The task is to determine the biaxial strain in the (110) plane at which the band gap of InAlSb2 (P-4m2) reaches 0.621 eV, within 0.010 eV. This is addressed by calculations with revPBE in PySCF 2.15.1. All crystal structures had been relaxed with PBEsol before the present calculations were made. Only the following settings can be evaluated: -1, 0, +1 and +2 %.

The search begins at 0 %, which gives 0.595 eV.
Since the result falls short of the target and the direction is not yet known, a further run is made at -1 %, giving 0.621 eV.
This satisfies the tolerance, and the search is concluded.